Target: an ionisation energy of 5.33 eV (tolerance 0.05 eV) among 16 single layers. I run LDA in VASP 6.6.1 on one candidate after another. Earlier calculations give the following band gap for the candidates:

```
candidate   band gap (eV)
Sb4Te3S3              0.6
As2Se3                0.7
GeC                   2.1
HfSe2                 0.3
GeBi2Te2S2            0.2
TaReS4                1.4
HfS2                  1.0
AlB3N4                4.2
ZrHf2Se3S3            0.5
BiSb3Se6              0.5
NbSI2                 0.4
In3TeSeS              1.5
MgBr2                 4.8
CdI2                  2.3
Sb4Se5S               0.9
MnSnP2Se5S            0.4
```

For single layers, earlier results suggest that the ionisation energy is mostly higher where the band gap is larger. I pick candidates on that basis.

The first crystal I calculate is ZrHf2Se3S3, with an ionisation energy of 5.83 eV.

Above target, so I go to HfSe2, with a smaller band gap of 0.3 eV, and get 5.58 eV.

Too high. I switch to a smaller band gap, choosing GeBi2Te2S2 at 0.2 eV: 5.31 eV.

That is the one. I stop here.